The density of LaTiSi2 (Pmn2_1) is to reach 5.013 g/cm³ within 0.007 g/cm³. The biaxial strain in the (001) plane needed is found by calculations with PBE in GPAW. Of all settings, only -0.5, 0, +0.5 and +1 % can be used for runs.

The first run, at 0 %, gives 5.069 g/cm³.

The value so far is too high. Since stretching a crystal usually lowers its density, the next setting is +0.5 %, which gives 5.035 g/cm³.

The last two runs, joined by a straight line, put the target near +0.82 %. At +1 %, the closest setting available: 5.000 g/cm³.

No setting meets the target of 5.013 g/cm³. The neighbouring settings +0.5 % and +1 % bracket it, but neither is within tolerance. Closest is +1 % with 5.000 g/cm³. A linear interpolation reaches the target at about +0.81 %.